This workflow looks for the pressure that brings the lattice parameter a of YSe (rock salt) to 5.73 Å, with a tolerance of 0.01 Å. The calculations use r2SCAN in VASP. The set of settings for which runs can be carried out is fixed to 0, 1.5, 3 and 4.5 GPa.

A first run is made at 0 GPa. It gives 5.76 Å. The current result is too high. Since pressure usually shortens the lattice parameters, the next setting is chosen on the side that corrects this, which is 3 GPa. It gives 5.70 Å. A linear estimate from the last two results places the target near 1.5 GPa. The next run is therefore at 1.5 GPa, the closest setting available, and it gives 5.73 Å. This value matches 5.73 Å within the tolerance, which ends the search.

All of the runs from the steps above are collected here in the order they were carried out.

| pressure (GPa) | a (Å) |
|---|---|
| 0 | 5.76 |
| 3 | 5.70 |
| 1.5 | 5.73 |